The aim was a lattice parameter c of 3.2026 Å for Si3Ge3N8 (P-6), within 0.0100 Å, by varying the share of Si replaced by Sn. Calculations used rev-vdW-DF2 in CP2K. Only 0, 33.3, 66.7 and 100 % are available as settings for the runs.

The first run, at 33.3 %, gives 3.1081 Å. The value is too low, and one run does not show which way to go. A run at 0 % gives 3.0174 Å. From a straight line through the last two results, the target lies at about 68 %. At 66.7 %, the closest setting, the value is 3.1987 Å. The result is close enough to 3.2026 Å, so no further runs were needed.